### Reaching a target volume per atom in GaBPN (P-6m2) by varying the biaxial strain in the (0001) plane

We want the biaxial strain in the (0001) plane at which GaBPN (P-6m2) has a volume per atom of 15.29 Å³. A deviation of up to 0.04 Å³ is acceptable. The calculations use PET-OMat-S+D3(BJ) in UPET 0.3.1. Runs are available only at -1, -0.5, 0, +0.5 and +1 %.

We begin at 0 %. The result is 15.72 Å³. So far the value is too high. We know that stretching a crystal usually gives it more volume. The search therefore moves to -0.5 %. The result is 15.53 Å³.

Draw a straight line through the last two results. It meets the target near -1.13 %. We run the nearest setting, -1 %, and get 15.29 Å³. This meets the target within the tolerance. The search took three runs.